At what strain along [0001] under uniaxial stress does the volume per atom of CdZnS2 (P3m1) reach 22.985 Å³, within 0.020 Å³? Calculations with PET-OMat-S in UPET 0.3.1 answer this. We may pick from -3.6, -2.4, -1.2 and 0 %. No other setting can be run.

First try: 0 %. This gives 23.106 Å³.

Our value is too high. Because stretching a crystal usually gives it more volume, the search moves toward -2.4 %. That run gives 22.886 Å³.

Next comes a linear estimate. The last two runs point to about -1.3 %. At -1.2 %, the closest setting, the result is 22.993 Å³.

That is close enough to 22.985 Å³. The search stops after three runs.

The table below lists every run described above, in the order in which it was made.

```
strain (%)	volume per atom (Å³)
0	23.106
-2.4	22.886
-1.2	22.993
```